Question: at which biaxial strain in the (001) plane does the volume per atom of Si3N4 (I-43d) reach 9.63 Å³, within 0.02 Å³? We answer this with LDA calculations in SIESTA 5.4.2. The list of possible settings is fixed: -2, -1, 0, +1 and +2 %. Runs at other settings are not possible.

We start at 0 %. The result is 9.45 Å³. The last result is too low. The relevant physics is that stretching a crystal usually gives it more volume. +1 % lies on the side this suggests. Its result is 9.54 Å³.

A linear estimate from the last two points puts the target near +2.0 %. We run +2 %, the closest setting. It gives 9.63 Å³. That is within the tolerance of the target. The search ends here.